We look for the biaxial strain in the (001) plane that gives TiNiSi2 (P4/mmm) a Fermi velocity of 4.397 ×10⁵ m/s, within 0.007 ×10⁵ m/s. Each run is a PBE calculation in SIESTA 5.4.2. These calculations start from structures that were already relaxed with PBEsol. Runs were possible at a fixed set of settings only. These were -2, -1, 0, +1 and +2 %.

We start at -2 %. The result is 4.166 ×10⁵ m/s.
A value that is too low at an end of the range leaves just one direction to go. So the search moves to 0 %. This run gives 4.328 ×10⁵ m/s.
Draw a straight line through the last two points. It reaches the target near +0.9 %. At +1 %, the nearest option, the result is 4.379 ×10⁵ m/s.
That step went the right way but not far enough. So we go on to +2 %. It gives 4.397 ×10⁵ m/s.
That is within the tolerance, and the search ends.